The task: find one of 12 crystals that contain zinc whose formation energy is −0.956 eV/atom, within 0.070 eV/atom. We calculate candidates one by one with PW91 in SIESTA 5.4.2. Earlier calculations give the volume per atom of each candidate. The table lists them.

| candidate | volume per atom (Å³) |
|---|---|
| MgZnTe2 (Pmn2_1) | 32.50 |
| CdZnS2 (P-3m1) | 18.98 |
| MgZnO2 (P3m1) | 12.31 |
| Mg5Zn3Se8 (R3m) | 20.66 |
| Mg6ZnO7 (R-3m) | 9.80 |
| YZn2Cu (Heusler) | 16.63 |
| ZnAlTlO4 (R3m) | 12.32 |
| MgZnGa4O8 (F-43m) | 10.90 |
| ZnGa2Se4 (I-4) | 24.92 |
| ZnCdHg2S4 (Pm) | 25.06 |
| ZnNiCuPd (F-43m) | 12.87 |
| Sr3Zn6Sb5As (P31m) | 27.17 |

For crystals that contain zinc, earlier results link the two properties: when the volume per atom is larger, the formation energy is mostly higher. We choose candidates with this in mind.

MgZnGa4O8 goes first. It gives −2.002 eV/atom. The result lies below the target. The next candidate needs a larger volume per atom. We take Mg5Zn3Se8 (20.66 Å³) and get −0.955 eV/atom. This is the crystal we are looking for, so the search ends.